Calculations (HSE06@PBE, GPAW 26.7.0) are used to find at which pressure the minimum direct gap of Si3Ge3N8 (Cc) equals 5.55 eV, to within 0.04 eV. Relaxation of the structures had been done with r2SCAN in advance. No settings other than 0, 5, 10 and 20 GPa can be run.

The search begins at 0 GPa, which gives 5.10 eV. The first run was made at an end of the available range and gave a value that was too low, so only settings on one side remain. 5 GPa was run next and gave 5.34 eV. By a straight line through the two latest results, the target lies at about 9.4 GPa. The run at 10 GPa, nearest to it, gives 5.55 eV. This meets the target of 5.55 eV within the tolerance. No further runs were made.